# Finding the pressure that gives MgSiO3 (R-3) a target change in volume per atom

Goal: a change in volume per atom of -2.713 % for MgSiO3 (R-3), within 0.200 %, by varying the pressure. All runs use PET-OMAD-S in UPET 0.3.1. Each run must use one of the following settings: 3, 6, 9 and 12 GPa.

At 9 GPa, the first calculation gives -4.108 %. The result lies below the target, and a single run gives no direction. The run at 12 GPa gives -5.290 %. Drawing a straight line through the last two runs puts the target at about 5.5 GPa. The run at 6 GPa, nearest to it, gives -2.843 %. The result lies within the tolerance of the target, and the search stops after three runs.